Among 11 crystals of four elements, we look for one with a minimum direct gap of 1.860 eV, to within 0.070 eV. Each candidate is calculated in turn, with PBEsol in GPAW.

For reference, these are the formation energies of the candidates from earlier calculations.

```
candidate           formation energy (eV/atom)
Sr2NbBiO6 (I4/m)                        -2.518
Cd2SiGeO6 (R3)                          -1.788
Sr2TiPbO6 (Fm-3m)                       -2.452
CaZr2PbO6 (R3m)                         -2.902
ZnCu2SiS4 (Pmn2_1)                      -0.595
Al2In3SbP4 (Cm)                         -0.277
KInPI (R3m)                             -0.644
Al8Sb3AsP4 (R3m)                        -0.319
AlHgNO (Pmma)                           -1.062
AlGa2In2As5 (Cm)                        -0.280
MgZn2SeS2 (I-4m2)                       -0.961
```

We can use a trend from earlier results. For crystals of four elements, the minimum direct gap is mostly smaller where the formation energy is higher. Starting with CaZr2PbO6, we get 3.875 eV. Too high, so we move to a higher formation energy and try AlHgNO (-1.062 eV/atom), which gives 1.905 eV. This is the crystal we were looking for, found after two runs.